The change in volume per atom of point defects in crystals that contain silicon: a screening for a specified value

From a set of 11 point defects in crystals that contain silicon, a crystal with a change in volume per atom of 1.65 %, within 0.30 %, is to be found. For this, LDA calculations in Quantum ESPRESSO are carried out on one candidate after another.

The following table gives, for each candidate, the distance to the site's neighbours taken from earlier calculations.

| candidate | crystal structure | defect | mean distance to neighbours (Å) |
|---|---|---|---|
| SiGe9 | R3m | 11.1% P | 2.36 |
| Ti3Co3Si2Ge | P-62m | 25% As | 2.49 |
| SnSiO4 | Cmmm | In-doped, cell of 24 atoms | 2.08 |
| LaSi | Pnma | 25% In | 2.66 |
| Ti4Si3Ge | Cmmm | 25% Sc | 2.80 |
| CoNiSi2 | Pmn2_1 | 25% Sb, −1.5% biaxial strain in the (100) plane | 2.55 |
| Si2CO6 | C2 | B-doped, cell of 36 atoms | 1.44 |
| LaIrSi3 | I4mm | 16.7% Al | 2.60 |
| SiC | R3m | N-doped, cell of 40 atoms | 1.90 |
| TiSi | Pnma | 25% Mg | 2.68 |
| Si3Ge3N8 | Pm | C-doped, cell of 28 atoms | 1.84 |

In earlier results for point defects in crystals that contain silicon, the changes in volume per atom and distances to the site's neighbours mostly rise together: a larger distance to the site's neighbours goes with a larger change in volume per atom. The search draws on this. The search starts with LaSi with 25% In, for which the calculation gives 6.21 %. As the value is too high, a candidate with a smaller distance to the site's neighbours is selected, namely In-doped SnSiO4, with 2.08 Å. Its result is 1.18 %. As the value is too low, a candidate with a larger distance to the site's neighbours is selected, namely SiGe9 with 11.1% P, with 2.36 Å. Its result is -1.01 %. With SiGe9 with 11.1% P, the search moved away from the target rather than toward it, in contradiction to the rule of thumb. Evidently more than the distance to the site's neighbours is involved. The search is carried on from here. As the value is too low, a candidate with a larger distance to the site's neighbours is selected, namely LaIrSi3 with 16.7% Al, with 2.60 Å. Its result is 1.72 %. The crystal thus meets the target of 1.65 %, and the search concludes.